This memo records a search for the biaxial strain in the (110) plane at which MgZnO2 (P4/mmm) reaches a minimum optical phonon frequency of 184 cm⁻¹, give or take 2 cm⁻¹. All runs use PBEsol in GPAW 26.7.0. Only the following settings can be run: 0, +0.8, +1.6 and +2.4 %.

At +2.4 % the result is 151 cm⁻¹. I began at one end of the available settings. The value was too low, so the only settings left to try were on one side, and I continued with +1.6 %. It gave 164 cm⁻¹. A linear estimate from the last two points puts the target near +0.37 %. I ran the closest setting, 0 %, and got 183 cm⁻¹. That is within tolerance, so I stopped there.

I list the runs here in the sequence in which I carried them out.

```
strain (%)  min. optical phonon at Γ (cm⁻¹)
2.4                                     151
1.6                                     164
0                                       183
```